In this part we want to find which of 12 crystals that contain carbon has a density of 12.145 g/cm³, within 0.400 g/cm³. The density is calculated for one candidate at a time with r2SCAN in the unnamed code. For every candidate the mean atomic mass is already known, and we list it here.

| candidate | mean atomic mass (u) |
|---|---|
| Mo2SiC (R-3m) | 58.0 |
| VWC2 (P-3m1) | 64.7 |
| TiVCN (P4mm) | 31.2 |
| VMoSiC (P3m1) | 46.7 |
| Ta2WCN2 (Pm) | 97.6 |
| ZrTa3C4 (Pmmm) | 85.3 |
| SrC2 (I4/mmm) | 37.2 |
| TaMoCO (P3m1) | 76.2 |
| Zr3CN2 (I4/mmm) | 52.3 |
| TiTaNbCN2 (P1) | 60.3 |
| Ta3NbC4 (I4/mmm) | 85.5 |
| TaWCN (Pm) | 97.7 |

Earlier results for crystals that contain carbon show that those with a higher mean atomic mass mostly have a higher density. We used this to guide which candidate to try.

The first candidate is VMoSiC, and its density comes out as 6.547 g/cm³.

The result is too low. TaMoCO, with a mean atomic mass of 76.2 u, is a candidate with a higher mean atomic mass, and it gives 11.613 g/cm³.

The linear estimate from the last two results is a mean atomic mass of about 79.3 u. We chose ZrTa3C4, the nearest of those left at 85.3 u, and got 12.288 g/cm³.

This crystal fits the target of 12.145 g/cm³, and the search ends after three runs.